## Setting the minimum optical phonon frequency of ZrHf3O8 (Amm2) by adjusting the strain along [001] under uniaxial stress

The task is to find the strain along [001] under uniaxial stress that brings the minimum optical phonon frequency of ZrHf3O8 (Amm2) to 74.19 cm⁻¹ within 1.00 cm⁻¹. I use PBEsol in VASP for each run. For the calculations, I am limited to 0, +1, +2 and +3 %.

Starting at 0 %, I get 87.82 cm⁻¹. Starting from the extreme setting gave a value that is too high, so I move inward to +1 %. The result is 82.64 cm⁻¹. I draw a straight line through the last two results. It meets the target near +2.6 %, so I run at +3 %, the closest setting, and get 64.68 cm⁻¹. The straight line through the last two runs crosses the target at about +1.9 %. I therefore calculate at +2 %, the nearest setting, which yields 73.72 cm⁻¹. The result lies within the tolerance, and I end the search.